Which of 10 films that contain arsenic has a work function of 4.63 eV, within 0.03 eV? The work function is calculated with LDA in VASP, one candidate at a time.

For each candidate, the mean nearest-neighbour distance is already available from earlier work. The table lists them.

| candidate | crystal structure | film | mean nearest-neighbour distance (Å) |
|---|---|---|---|
| Sn2Sb3As5(11-20) | – | 10 Å, Sn at the surface | 2.725 |
| Al2InSb2As(100) | I-4m2 | 6.4 Å | 2.586 |
| Nb2AsP(010) | Imm2 | 8.4 Å | 2.495 |
| InPd2As(100) | Pmn2_1 | 5.3 Å | 2.491 |
| TaNbAsP(100) | Imm2 | 6.7 Å | 2.462 |
| NbAs(110) | I4_1md | 8.5 Å | 2.542 |
| CuAsN2(110) | I-42d | 4.8 Å | 1.830 |
| Cu3PdAs2(001) | P-4m2 | 5.9 Å | 2.578 |
| PdAs2(001) | C2/c | 13.3 Å | 2.418 |
| B3SbAs2(100) | Imm2 | 5.2 Å | 2.060 |

For films that contain arsenic, earlier results suggest that mean nearest-neighbour distance and work function move in opposite directions: a larger mean nearest-neighbour distance usually means a smaller work function. This is how the candidates are chosen.

1. For NbAs(110), the first candidate, the result is 4.28 eV.
2. Too low, so a smaller mean nearest-neighbour distance is wanted next. TaNbAsP(100), with 2.462 Å, gives 4.88 eV.
3. A straight line through the last two results puts the target at a mean nearest-neighbour distance of about 2.495 Å. Of the crystals left, Nb2AsP(010) comes nearest, at 2.495 Å, and gives 4.81 eV.

After three runs, the search ends without a match. The results so far, together with the rule that guided the search, place the wanted mean nearest-neighbour distance between 2.495 Å and 2.542 Å, but none of the untried candidates falls in that range. The closest result was that of Nb2AsP(010), at 4.81 eV.